Using r2SCAN in the unnamed plane-wave code, we look for a crystal with a volume per atom of 10.2 Å³, within 0.3 Å³, among 9 crystals of space group C2/m. The candidates are calculated one by one.

The following table gives the known mean atomic mass for each candidate.

| candidate | mean atomic mass (u) |
|---|---|
| LaCS | 61 |
| Ca3V2O8 | 27 |
| Pb2SO5 | 66 |
| TaPd5 | 119 |
| Ti2AlN3 | 27 |
| SiGeSn2O8 | 39 |
| TiNbMo2 | 83 |
| AlGaO3 | 29 |
| VAu4 | 168 |

Earlier results for crystals of space group C2/m show that those with a higher mean atomic mass mostly have a larger volume per atom. We use this to guide the choice.

For Ti2AlN3, our first candidate, the calculation gives 9.2 Å³.

We need a higher result, which points to a higher mean atomic mass. SiGeSn2O8, with 39 u, gives 10.2 Å³.

The result is within the tolerance, and this crystal is the one the search was after.